## Adjusting share of P replaced by N to bring BP (zinc blende) to a target density

For BP (zinc blende) I look for the share of P replaced by N that brings the density to 3.22 g/cm³, give or take 0.03 g/cm³, using PBEsol in Quantum ESPRESSO 7.5. I can only run the calculations at 0, 25, 50, 75 and 100 %.

At 0 % the first run gives 3.00 g/cm³. My first run was at one end of the range of settings, and its value came out too low. That leaves only settings on one side, so I ran 50 % next. It gives 3.21 g/cm³. That is within the tolerance, so I stop here after two runs.